**Search among films that contain zirconium for a target work function**

The aim is to find, among 14 films that contain zirconium, one with a work function of 3.74 eV within 0.05 eV. Candidates are calculated one at a time with PBEsol in Quantum ESPRESSO.

Earlier calculations give the mean nearest-neighbour distance of each candidate, listed below.

| candidate | crystal structure | film | mean nearest-neighbour distance (Å) |
|---|---|---|---|
| Zr2HfN3(001) | Immm | 14.4 Å | 2.2067 |
| Zr3Hf(0001) | P6_3/mmc | 10.2 Å | 3.0082 |
| Zr2HfAl3Ni3(010) | Amm2 | 17.7 Å | 2.5328 |
| ZrCuSiAs(100) | P4/nmm | 7.3 Å | 2.4811 |
| Zr2Ti2CrN5(010) | Immm | 8.7 Å | 2.0915 |
| ScZrCu2(110) | P4/mmm | 6.8 Å | 2.6864 |
| Zr2Hf3C5(010) | Immm | 9.3 Å | 2.2652 |
| ZrHf2CN(11-20) | R3m | 8.1 Å | 2.1376 |
| ZrNb3N4(10-10) | – | 10 Å, Zr at the surface | 2.1665 |
| ZrSiC2(11-20) | P6_3mc | 4.9 Å | 1.9125 |
| ZrMoP2(11-20) | P-6m2 | 4.9 Å | 2.4468 |
| ZrAg(110) | P4/nmm | 7.3 Å | 2.8401 |
| Zr2Ir(101) | I4/mcm | 6.4 Å | 2.6523 |
| ZrRuAs(10-10) | P-62m | 11.3 Å | 2.5706 |

For films that contain zirconium, previous results indicate that the work function is mostly larger where the mean nearest-neighbour distance is larger. Candidates are chosen accordingly. For the first candidate, Zr3Hf(0001), the work function is found to be 4.34 eV. The value lies above the target. The next candidate has a smaller mean nearest-neighbour distance: ZrRuAs(10-10), at 2.5706 Å, which gives 3.71 eV. The crystal therefore meets the requirement, and the search stops after two runs.